We have 14 crystals that contain oxygen and want one whose Young's modulus is 77.5 GPa, give or take 8.0 GPa. The Young's modulus is calculated with MACE at the MACE-MPA-0 level, one crystal at a time.

Before we begin, it helps to look at the formation energy of each candidate, known from earlier calculations.

| candidate | formation energy (eV/atom) |
|---|---|
| SrCaTa2O6 (P4/mmm) | -2.968 |
| YTaNbInO8 (P2) | -2.877 |
| ZnCuO2 (Cm) | -1.017 |
| CuO (P4_2/mmc) | -0.721 |
| Sr2HfRuO6 (P4/mmm) | -2.708 |
| SrRuO3 (C2/m) | -1.892 |
| In2CdGeO6 (P-6m2) | -1.454 |
| LaNd3Zr4O14 (R-3m) | -3.590 |
| Ti2GeSnO8 (Immm) | -2.469 |
| K3Ta2NbO9 (P4/mmm) | -2.741 |
| Lu4Al3GaO12 (R3) | -3.236 |
| Lu4AlGa3O12 (R3) | -2.968 |
| KBiO2 (R-3m) | -1.466 |
| SnSiO4 (Cc) | -2.205 |

In earlier results for crystals that contain oxygen, the formation energy and the Young's modulus mostly move in opposite directions, with a higher formation energy going with a lower Young's modulus. This tells us which candidate to pick.

Our first calculation is for Ti2GeSnO8, and it gives 252.5 GPa. Too high. Following the rule of thumb, we move to a higher formation energy and try CuO (-0.721 eV/atom), which gives 75.2 GPa. This lies within the tolerance, so we have found our crystal after two runs.